We're searching for the biaxial strain in the (0001) plane that gives CsIO3 (R3m) a density of 5.35 g/cm³, plus or minus 0.01 g/cm³, by running PBEsol in VASP at several settings. Runs exist for -2.4, -1.6, -0.8 and 0 %. Those are the only settings we can pick from.

Starting at 0 %, the result is 5.23 g/cm³. The current value is too low. It is known that stretching a crystal usually lowers its density. Following that, the next setting is -0.8 %, with a result of 5.29 g/cm³.

If we draw a straight line through the last two runs, it reaches the target at about -1.60 %. The nearest setting we can use is -1.6 %, and that gives 5.35 g/cm³. That is within the tolerance, so the search ends here, after three runs.